### Searching crystals of space group P4/mmm that contain nickel for a wanted Grüneisen parameter

This search covers 11 crystals of space group P4/mmm that contain nickel. The target is a Grüneisen parameter of 2.04, within 0.04. We run PBEsol in VASP 6.6.1 for one candidate at a time. For each candidate, the formation energy is known from earlier work. Here are the values.

```
candidate,formation energy (eV/atom)
NiIrSi4,-0.53
K2NiCl4,-1.41
NiCu2Hg,0.08
TaNbNi2,-0.17
ZnNiAu2,-0.15
ZnNiCu2,-0.13
Co2NiSi3,-0.49
ZnNi,-0.27
CoNiSi4,-0.56
NiRu,0.16
NiCu2Ag,0.13
```

Earlier results for crystals of space group P4/mmm that contain nickel show a pattern. Those with a higher formation energy mostly have a larger Grüneisen parameter. This guides our choice. First we calculate NiRu. Its Grüneisen parameter is 2.21. The result is too high. Next comes a crystal with a lower formation energy. We take NiCu2Hg (0.08 eV/atom) and get 2.38. Against the rule of thumb, NiCu2Hg moves us away from the target. The formation energy is clearly not all that counts. The search continues. Since the value exceeds the target, the next candidate was chosen with a lower formation energy. This is ZnNi, at -0.27 eV/atom, and the result was 1.97. The linear estimate for the formation energy is about -0.21 eV/atom. No crystal left matches it exactly. TaNbNi2 comes closest with -0.17 eV/atom and gives 2.05. This matches the target of 2.04. The search ends here.